# Searching crystals with the rock-salt structure that contain oxygen for a target elastic constant C12

The task is to find, among 8 crystals with the rock-salt structure that contain oxygen, a crystal whose elastic constant C12 is 48.67 GPa within 4.00 GPa. Each candidate is calculated in turn with PET-OMAD-S, using UPET.

The volume per atom of every candidate is already known from earlier calculations. The table lists these values.

<table>
<tr><th>candidate</th><th>volume per atom (Å³)</th></tr>
<tr><td>MgO</td><td>9.4</td></tr>
<tr><td>ZnO</td><td>9.7</td></tr>
<tr><td>PbO</td><td>17.4</td></tr>
<tr><td>BaO</td><td>20.9</td></tr>
<tr><td>SrO</td><td>16.8</td></tr>
<tr><td>CdO</td><td>13.0</td></tr>
<tr><td>BeO</td><td>5.9</td></tr>
<tr><td>CaO</td><td>13.5</td></tr>
</table>

Guide for the search: in earlier results for crystals with the rock-salt structure that contain oxygen, a larger volume per atom mostly came with a lower elastic constant C12.

Starting with ZnO, the elastic constant C12 comes out as 138.33 GPa.

The result is too high. With a larger volume per atom of 17.4 Å³, PbO is next and gives 46.53 GPa.

Its value matches the target of 48.67 GPa within the tolerance, so this is the crystal we were looking for.